To determine the thickness of a film with (110) faces at which CdSe (zinc blende) attains a minimum direct gap of 2.0 eV, within 0.1 eV, a series of HSE06@PBE calculations was carried out in GPAW 26.7.0. The crystal structures used in these calculations had previously been relaxed with PBEsol. Only the settings 4.3, 6.5, 8.6 and 10.8 Å can be examined, as the runs are restricted to these values.

The search begins at 6.5 Å, where the value is 2.3 eV.

This is too high, and a single run does not show in which direction to move, so a second calculation is made at 10.8 Å. It gives 2.0 eV.

This lies within the tolerance, and the search ended there.